Finding the pressure that gives InCuAg2 (P3m1) a target lattice parameter a

Task: find the pressure at which the lattice parameter a of InCuAg2 (P3m1) reaches 2.891 Å, within 0.006 Å. Each run calculates the lattice parameter a with PBEsol in VASP 6.6.1. Runs are possible only at 0, 4, 8, 12 and 16 GPa.

Run 1 at 0 GPa: 2.948 Å. With the value too high, the search moves toward 4 GPa because pressure usually shortens the lattice parameters. That run gives 2.910 Å. The last step moved toward the target without reaching it. At 8 GPa, further on, the result is 2.878 Å. The search ends without a match: the results for 4 GPa and 8 GPa, adjacent settings, lie on either side of 2.891 Å, yet both miss the tolerance. 8 GPa comes closest, giving 2.878 Å. Interpolating linearly between them gives about 6.4 GPa.